This section determines the pressure at which the density of Al2PN (P3m1) reaches 3.059 g/cm³, within 0.020 g/cm³. The answer is obtained from PBE+D3 calculations in VASP. The available runs are restricted to the settings 0, 5, 10 and 15 GPa.

The search starts at 0 GPa, where the result is 2.742 g/cm³. As the current value is too low and pressure raises the density, the search moves to 5 GPa. The result there is 2.853 g/cm³. A linear estimate from the last two runs places the target near 14.3 GPa. The closest setting available, 15 GPa, yields 3.046 g/cm³. The result agrees with the target of 3.059 g/cm³ within the tolerance, so no further run is needed.